### Computational screening of crystals that contain sodium by formation energy

The aim is a formation energy of -3.00 eV/atom (within 0.08 eV/atom) among 13 crystals that contain sodium. PBEsol calculations in the unnamed plane-wave code treat one candidate at a time. As a starting point, the table below gives the volume per atom of each candidate from earlier calculations.

<table>
<tr><th>candidate</th><th>structure</th><th>volume per atom (Å³)</th></tr>
<tr><td>Na2Cu2WO6</td><td>C2/m</td><td>12.3</td></tr>
<tr><td>NaBF4</td><td>Cmcm</td><td>12.2</td></tr>
<tr><td>KNaNiF4</td><td>I4mm</td><td>13.7</td></tr>
<tr><td>Na2VCS</td><td>P-6m2</td><td>19.1</td></tr>
<tr><td>Na3ScAs2</td><td>Cmmm</td><td>29.2</td></tr>
<tr><td>NaLiCl2</td><td>R-3m</td><td>19.0</td></tr>
<tr><td>NaMoSO</td><td>R3m</td><td>13.4</td></tr>
<tr><td>Na2In3AgS6</td><td>C2/m</td><td>20.1</td></tr>
<tr><td>NaBiO3</td><td>R-3c</td><td>13.3</td></tr>
<tr><td>NaBiS2</td><td>P-6m2</td><td>29.2</td></tr>
<tr><td>KNaAlGaTe4</td><td>I222</td><td>29.5</td></tr>
<tr><td>NaBiO3</td><td>R-3</td><td>14.5</td></tr>
<tr><td>Na4ZnHg3As4</td><td>I-42m</td><td>22.6</td></tr>
</table>

The choice of candidates relies on a trend from earlier results for crystals that contain sodium: a larger volume per atom mostly goes with a higher formation energy.

The calculation for Na2VCS comes first and returns 0.14 eV/atom. Since the value is too high, NaBF4 is tried next, having a smaller volume per atom of 12.2 Å³. It yields -2.98 eV/atom. Since this agrees with the target of -3.00 eV/atom, the search ends with this crystal.